Which of 14 crystals that contain iodine has a linear thermal expansion coefficient at 300 K of 42.0 ×10⁻⁶/K, within 1.0 ×10⁻⁶/K? The linear thermal expansion coefficient at 300 K is calculated for one candidate at a time with PET-OMAD-S in UPET 0.3.1.

Values of the formation energy from earlier calculations are given for each candidate in the table below.

```
candidate,formation energy (eV/atom)
Ca2AsI (R-3m),-1.4893
Cu2HgI4 (P-42m),-0.3455
CuI (wurtzite),-0.2466
K4ICl3 (Pm-3m),-1.8444
Cu4IBr3 (P-43m),-0.2890
Na4IBr3 (Pm-3m),-1.5743
Mg2PI (R-3m),-0.8309
Ba2PI (R-3m),-1.4770
Cs2RbI3 (P-3m1),-1.6374
KNa3I4 (Pm-3m),-1.4056
Rb2IBr (P4/mmm),-1.7087
Li2HgI4 (P-42m),-0.9495
Cu3AgI4 (P-43m),-0.2521
Na4I3Br (Pm-3m),-1.4343
```

Within crystals that contain iodine, earlier work shows that a smaller linear thermal expansion coefficient at 300 K is mostly found together with a higher formation energy, and candidates are chosen accordingly.

The first candidate is Mg2PI, with a linear thermal expansion coefficient at 300 K of 20.7 ×10⁻⁶/K.

With the result below the target, Cs2RbI3 follows, having a formation energy of -1.6374 eV/atom, which is lower. Its result is 44.9 ×10⁻⁶/K.

From the last two results, a linear estimate suggests a formation energy of about -1.5408 eV/atom. The remaining candidate nearest to this is Na4IBr3 (-1.5743 eV/atom), giving 41.5 ×10⁻⁶/K.

The result falls within the tolerance of the target, so this is the crystal being sought.